The task is to find which of 14 crystals that contain zinc has a Grüneisen parameter of 0.33, within 0.06. The Grüneisen parameter is calculated for one candidate at a time with PBEsol in VASP. We start from the Debye temperature of the candidates, taken from earlier calculations and collected in the table below.

| candidate | elastic Debye temperature (K) |
|---|---|
| LiZnAs (half-Heusler) | 387.44 |
| ZnGeAs2 (I-42d) | 321.17 |
| Zn4S3O (P-43m) | 359.43 |
| Cu2ZnSnS4 (I-42m) | 316.13 |
| ZnCdTe2 (P3m1) | 183.63 |
| Zn3HgSe4 (P-43m) | 225.90 |
| TiZnIr2 (P4/mmm) | 344.87 |
| Li4Zn4As3P (P-43m) | 411.87 |
| ZnCdO2 (P3m1) | 275.93 |
| ZnCd3Te4 (P-4m2) | 173.93 |
| ZnCd2Te3 (I-4m2) | 177.96 |
| ZnCO3 (R-3c) | 557.45 |
| TiZn3 (Cu3Au type) | 359.57 |
| ZnRh (CsCl type) | 395.40 |

In earlier results for crystals that contain zinc, the Grüneisen parameter has mostly been larger where the Debye temperature is higher, so the Debye temperature serves as a guide for picking candidates.

The first candidate is Zn4S3O, and its Grüneisen parameter comes out as 0.83.

Too high, so we choose a lower Debye temperature. The next candidate is ZnCdO2 (275.93 K), which gives 0.35.

Its result is within the tolerance, so the search stops here with this crystal as the answer.